Matching a set mean nearest-neighbour distance: survey of crystals of space group P-43m

This memo sets out a search among 9 crystals of space group P-43m for a mean nearest-neighbour distance of 2.657 Å within 0.020 Å, calculating one candidate at a time with r2SCAN in VASP 6.6.1. The mean atomic mass of each candidate is already known and is listed below.

| candidate | mean atomic mass (u) |
|---|---|
| NiCu4Pd7Sn4 | 96 |
| GeSn3C4 | 60 |
| Al4Sb3As | 69 |
| LuSc3N4 | 46 |
| Al3GaSb4 | 80 |
| Sr4H7F | 31 |
| Be3CdSe4 | 57 |
| Li8Ag4Bi3Sb | 77 |
| In4BiP3 | 95 |

For crystals of space group P-43m, previous results indicate that the mean nearest-neighbour distance is mostly larger where the mean atomic mass is higher. The choice of the next candidate follows this trend.

Starting with LuSc3N4, the mean nearest-neighbour distance comes out at 2.132 Å. This is below the target, so a crystal with a higher mean atomic mass was chosen next: In4BiP3, whose mean atomic mass is 95 u. It gives 2.626 Å. Next comes NiCu4Pd7Sn4, chosen for its higher mean atomic mass of 96 u because the last result was too low, and it yields 2.670 Å. That identifies the crystal sought. The search is complete after three runs.